Magnetocrystalline anisotropy energy of crystals that contain manganese: search for a target value

Among 12 crystals that contain manganese, one with a magnetocrystalline anisotropy energy of −0.025 meV/atom (tolerance 0.006 meV/atom) is sought. Each candidate is calculated in turn at the PBEsol level in the unnamed plane-wave code.

Values of orbital moment of the most magnetic element for each candidate, from earlier calculations, are listed below.

```
candidate,orbital moment of the most magnetic element (μB)
MnCoRhGe (F-43m),0.0240
LaMnGe (P4/nmm),0.0171
CaLa2MnO6 (R-3),-0.0239
SrMnSeO6 (P312),-0.0207
MnInNiRh (Pmmm),0.0181
La2MgMnO6 (R-3),-0.0210
MnInPd2 (Heusler),0.0135
Mn4FeCo3 (P4/mmm),0.0167
MnNi (CsCl type),0.0126
MnAlNiIr (Pmmm),0.0307
MnAlNiAu (Pmmm),0.0221
Mn3CdGe2 (P6/mmm),0.0142
```

For crystals that contain manganese, earlier results indicate that a higher orbital moment of the most magnetic element mostly goes with a lower magnetocrystalline anisotropy energy. The next candidate is chosen on this basis.

MnInPd2 is calculated first and gives 0.000 meV/atom. Above target. Next is Mn3CdGe2, with a higher orbital moment of the most magnetic element (0.0142 μB). Result: −0.023 meV/atom. This meets the target of −0.025 meV/atom, so the search ends with this crystal after two runs.